# Which of the crystals that contain aluminium has the wanted Young's modulus

Among 12 crystals that contain aluminium, we look for a Young's modulus of 195.68 GPa within 7.00 GPa. Candidates are run one after another, with PET-MAD-S 1.6 in UPET 0.3.1. We already have the formation energy of every candidate from earlier calculations. The table shows them.

| candidate | formation energy (eV/atom) |
|---|---|
| TiAlIrRu (P4mm) | -0.989 |
| AlGaInP3 (Imm2) | -0.525 |
| Ta3Al5 (Pmmm) | -0.284 |
| NbAl3 (I4/mmm) | -0.472 |
| Al3GaSb2As2 (Cmm2) | -0.378 |
| Al3B2As3P2 (R3m) | -0.260 |
| AlIn3Sb2P2 (Cm) | -0.299 |
| AlGaBN3 (P3m1) | -0.896 |
| Al3Ga4InAs8 (P3m1) | -0.480 |
| Al2GaIn2As5 (Cm) | -0.476 |
| Al4Ga2AsN5 (Cm) | -1.011 |
| Al5GaP6 (P31m) | -0.694 |

In crystals that contain aluminium, a lower Young's modulus mostly goes with a higher formation energy, according to earlier results. This guides the search. The search begins with TiAlIrRu. The result is 285.78 GPa. This is too high, so we pick a crystal with a higher formation energy: Al5GaP6, at -0.694 eV/atom. It gives 121.07 GPa. A straight line through the last two results puts the target at a formation energy of about -0.828 eV/atom. Of the remaining crystals, AlGaBN3 comes nearest (-0.896 eV/atom). It gives 265.40 GPa. No crystal was found. The wanted formation energy should fall between -0.896 eV/atom and -0.694 eV/atom, going by the results and the rule behind the search. None of the remaining candidates falls there. AlGaBN3 came closest, with 265.40 GPa. The target was 195.68 GPa.